### Matching a set formation energy within a group of crystals of space group R3

Calculations with PBEsol in VASP search 11 crystals of space group R3 for a formation energy of -0.71 eV/atom, within 0.10 eV/atom. One candidate is calculated at a time. The volume per atom of every candidate is known from earlier calculations. It is listed in the following table.

```
candidate,volume per atom (Å³)
ZrZn2SiO6,10.051
CaMgSiCO6,11.457
Pd4Bi4Te3Se,23.919
KV2HO6,12.379
Nb3AlPtW3,16.093
Li7TiO6,8.866
Al3GaO6,8.845
Mg2SiGeO6,9.298
YSc3O6,12.524
Al3GaSe6,20.598
Li2TaSbO6,10.443
```

Earlier results for crystals of space group R3 suggest a rule. A larger volume per atom mostly comes with a higher formation energy. Candidates were chosen with this in mind.

The first candidate is Al3GaO6. Its formation energy is -2.85 eV/atom.

The result is below the target. So the next candidate has a larger volume per atom: Al3GaSe6, at 20.598 Å³. It gives -0.71 eV/atom.

This crystal is the one sought. The search needed two runs in total.